Which of the 13 crystals that contain tin has a net spin moment per atom of 1.40 μB, within 0.05 μB? To answer this, candidates were calculated one after another with r2SCAN in the unnamed plane-wave code. For reference, the previously calculated density of states near the Fermi level of each candidate is given in the table.

```
candidate           DOS within 0.2 eV of the Fermi level (states/eV per atom)
VSnO2 (R-3m)                                                              0.3
Sr2RuSnO6 (P4/mmm)                                                        0.2
Ru2SnPbO6 (P4/mmm)                                                        0.3
CoRu2Sn (Heusler)                                                         0.8
CoNiPd4Sn2 (Pmmm)                                                         0.3
Fe2NiSn (F-43m)                                                           0.4
Fe2SnPbO6 (P4/mmm)                                                        0.3
CoAgSn (I4/mmm)                                                           0.4
AlFe6SnC2 (Fm-3m)                                                         0.7
Mn3Ge2Sn (P6/mmm)                                                         0.4
Fe2IrSn (F-43m)                                                           0.6
V3Fe3Sn2 (P-6m2)                                                          0.7
Ba2RuSnO6 (Fm-3m)                                                         0.5
```

For crystals that contain tin, previous calculations indicate that those with a higher density of states near the Fermi level mostly also have a larger net spin moment per atom, and the next candidate was chosen on this basis.

The search started with Fe2SnPbO6, yielding 0.79 μB.

Since the value was too low, Fe2IrSn was calculated next, its density of states near the Fermi level of 0.6 states/eV per atom being higher. The result was 1.44 μB.

As the value lies within the tolerance, this is the crystal sought, found after two runs.